## Work function of MoTe2 (single layer) as a function of strain along a shortest lattice vector under uniaxial stress

Target: a work function of 4.699 eV for MoTe2 (single layer), within 0.010 eV. Variable: strain along a shortest lattice vector under uniaxial stress. Method: PBE in ABINIT 10.8.3. Only the following settings are available: 0, +1.5, +3 and +6 %.

The search begins at 0 %, with a result of 4.495 eV. A value that is too low at an end setting leaves one direction open. The search takes that direction. +1.5 % gives 4.594 eV. A straight line through the last two runs reaches the target at about +3.1 %. The nearest available setting is +3 %. It gives 4.696 eV. That meets the tolerance, and the search stops after three runs.